The strain along [0001] under uniaxial stress at which the volume per atom of GaInAsN (P3m1) equals 19.15 Å³ within 0.02 Å³ is sought. Calculations are carried out with PET-OMAD-S in UPET 0.3.1. Runs are possible at the following settings only: -1.2, 0, +1.2 and +2.4 %.

The first run is made at 0 % and gives 18.87 Å³. So far the result is too low. It is known that stretching a crystal usually gives it more volume. The search is therefore moved to +2.4 %, and 19.14 Å³ is obtained. This result is accepted as within the tolerance, and the search is concluded.